Among 8 crystals that contain arsenic, one with a volume per atom of 26.26 Å³ to within 0.60 Å³ is sought. Candidates are calculated one after another, using PBE in VASP.

The following table lists the mean atomic mass, already known, for each candidate.

| candidate | structure | mean atomic mass (u) |
|---|---|---|
| Ga2InBiAs2 | P3m1 | 102 |
| InB7As3P5 | Cm | 36 |
| Ga6SbAs4P | R3 | 73 |
| In8As7P | R3 | 92 |
| Ga4Sb2AsP | P1 | 79 |
| AlIn3SbAsP2 | Pmm2 | 79 |
| Fe12As3P4 | P-6 | 54 |
| AlIn3As4 | Cm | 84 |

For crystals that contain arsenic, earlier results indicate that the volume per atom is mostly larger where the mean atomic mass is higher. This trend is used to select the next candidate.

1. Fe12As3P4 is calculated first. Its volume per atom is 11.64 Å³.
2. The result is too low. The next candidate therefore has a higher mean atomic mass: Ga2InBiAs2, at 102 u, which gives 28.81 Å³.
3. Joining the two latest results by a straight line gives a mean atomic mass of roughly 95 u for the target. Among those left, In8As7P, with 92 u, lies nearest. Its result is 26.65 Å³.

The value is within the tolerance of the target, so this is the crystal that was looked for, and three runs were needed.